Solution: choosing the thickness of a hydrogen-capped film with (110) faces that gives Si (diamond) its wanted band gap

The task is to find the thickness of a hydrogen-capped film with (110) faces at which Si (diamond) has a band gap of 2.065 eV, within 0.060 eV. The runs use PBEsol in GPAW 26.7.0. Runs can be done only at 3.8, 7.7, 11.5 and 15.4 Å.

Starting at 11.5 Å, the result is 0.848 eV.

That is too low, and one run alone does not show which way to go, so a second run is made at 3.8 Å. It gives 2.046 eV. This is within the tolerance, so the search ends here.